This page tracks a search through 15 crystals of four elements for a band gap of 3.21 eV within 0.20 eV, with each candidate calculated separately in the unnamed plane-wave code at the r2SCAN+rVV10 level. Below is the mean nearest-neighbour distance of every candidate as obtained in earlier calculations.

```
candidate           mean nearest-neighbour distance (Å)
Nb4WCN4 (R3m)                                      2.17
ScPbAsI2 (P-6m2)                                   2.98
MgZnGe2O6 (R3)                                     1.89
SiSnPb2O8 (Cmm2)                                   1.92
TiSnSeS3 (P3m1)                                    2.52
Hf2SiSnO8 (Cmm2)                                   1.91
AlBTeC (P3m1)                                      2.16
NbW2MoSe8 (P-6m2)                                  2.55
Sr2GeSnF8 (P4mm)                                   2.20
ScAl3Ga4O12 (P1)                                   1.83
Bi5SbTe7Se2 (P3m1)                                 3.05
SiGe4Sn2Pb (Pm)                                    2.54
Y2ScAlO6 (P-6m2)                                   2.01
Pd3PtSi3Ge (Pm)                                    2.43
Sr3MgNb2O9 (P-3m1)                                 2.13
```

The choice is guided by a pattern seen in earlier results for crystals of four elements: a larger mean nearest-neighbour distance mostly comes with a smaller band gap. The first candidate is AlBTeC, and its band gap comes out as 0.00 eV. Below target. A candidate with a smaller mean nearest-neighbour distance is taken: ScAl3Ga4O12, mean nearest-neighbour distance = 1.83 Å, giving 3.95 eV. The linear estimate from the last two results is a mean nearest-neighbour distance of about 1.89 Å, so we take MgZnGe2O6, whose mean nearest-neighbour distance of 1.89 Å is nearest among those left. It gives 3.83 eV. That is too high, so a crystal with a larger mean nearest-neighbour distance is next: Y2ScAlO6, whose mean nearest-neighbour distance is 2.01 Å. It gives 3.62 eV. Because the result is too high, we choose Sr3MgNb2O9 next, whose mean nearest-neighbour distance of 2.13 Å is larger. Its value is 3.27 eV. With this result the search is complete, as this crystal is the one we set out to find.